**Biaxial strain in the (0001) plane as a control on the strain normal to the plane of HfSiC2 (P3m1)**

For HfSiC2 (P3m1), the question is which biaxial strain in the (0001) plane yields a strain normal to the plane of -2.0 % within 0.2 %. Calculations with PBEsol, carried out in Quantum ESPRESSO, provide the answer. Calculations are available only at the following settings: -1.6, -0.8, +0.8 and +1.6 %.

Starting at -0.8 %, the result is 0.9 %. The current value is too high, and the physics offers a clear guide here: a crystal that is stretched in a plane usually gets thinner across it. Following this, the search turns to +0.8 %, where the value is -0.9 %.

A straight line through the last two runs reaches the target at about +1.78 %. The nearest available setting is +1.6 %, which gives -1.9 %. With the result now inside the tolerance, the search ends. It required three runs in all.

Taken together, the runs described above are shown in the table that follows, in the order they were completed.

\begin{tabular}{lr}
\hline
strain (\%) & normal strain (\%) \\
\hline
-0.8 & 0.9 \\
0.8 & -0.9 \\
1.6 & -1.9 \\
\hline
\end{tabular}